Among 11 crystals that contain magnesium, we look for an effective electron mass of 0.180 mₑ with a tolerance of 0.009 mₑ. The effective electron mass of each candidate is calculated with PBEsol in SIESTA 5.4.2, one at a time. The structures used here are not relaxed with the same method. They were relaxed earlier with PBE. From earlier calculations, the band gap of every candidate is already known:

<table>
<tr><th>candidate</th><th>structure</th><th>band gap (eV)</th></tr>
<tr><td>Mg5Zn2O7</td><td>I4/mmm</td><td>2.40</td></tr>
<tr><td>MgZnCd2Se4</td><td>Pm</td><td>1.02</td></tr>
<tr><td>Mg5Zn2O7</td><td>C2/m</td><td>2.75</td></tr>
<tr><td>Mg2SiSnN4</td><td>C2</td><td>2.15</td></tr>
<tr><td>MgZn3Si4N8</td><td>R-3m</td><td>2.32</td></tr>
<tr><td>MgZnSiGeO6</td><td>R3</td><td>3.34</td></tr>
<tr><td>Mg5ZnO6</td><td>P31m</td><td>2.79</td></tr>
<tr><td>Mg5ZnSe5S</td><td>Pm</td><td>2.21</td></tr>
<tr><td>MgZn4Te4Se</td><td>Imm2</td><td>1.25</td></tr>
<tr><td>Mg2ZnHgO4</td><td>Amm2</td><td>0.70</td></tr>
<tr><td>Lu2MgO4</td><td>I4/mmm</td><td>3.06</td></tr>
</table>

Earlier results for crystals that contain magnesium show that those with a larger band gap mostly have a larger effective electron mass. This rule guides the choice of the next candidate.

The first calculation is for MgZn4Te4Se and gives 0.097 mₑ. The result is below the target. The next choice is a crystal with a larger band gap: Mg5ZnSe5S, at 2.21 eV. It gives 0.185 mₑ. No further crystals need to be checked, because this result is within the tolerance. This crystal is the one that was looked for.